Target: a band gap of 1.457 eV for K4Br2O (I4/mmm), tolerance 0.030 eV. Variable: share of K replaced by Na. Calculations: rSCAN in VASP. The crystal structures were relaxed beforehand with a different method, PBEsol. Calculations can be carried out for 0, 25, 50, 75 and 100 % only, and at no other setting.

Starting at 0 %, the calculation gives 1.374 eV. Result of the first run, made at an extreme setting: too low. This leaves settings on one side only. 50 % is run next and gives 1.571 eV. A straight line through the last two runs reaches the target at about 21 %. The nearest available setting is 25 %, which gives 1.456 eV. The result meets the target of 1.457 eV within tolerance. The search ends after three runs.